The task is to find a pressure for KBr (rock salt). At that pressure, the effective hole mass should be 1.367 mₑ, within 0.010 mₑ. Calculations with rSCAN in Quantum ESPRESSO 7.5 answer this. The structures came from an earlier relaxation. That relaxation used r2SCAN. The settings at which a calculation may be performed are restricted to 0, 1, 2 and 4 GPa.

A first calculation at 4 GPa gives 1.086 mₑ. An end setting was tried first, and the value was too low. The remaining settings all lie on one side of it. Next comes 2 GPa, which gives 1.193 mₑ. Progress, but not enough. The next run goes further, to 1 GPa. The result is 1.267 mₑ. The last two runs give a straight line. That line hits the target at roughly −0.4 GPa. So the next run is at 0 GPa. It yields 1.366 mₑ. This result is within the tolerance. In total the search used four runs.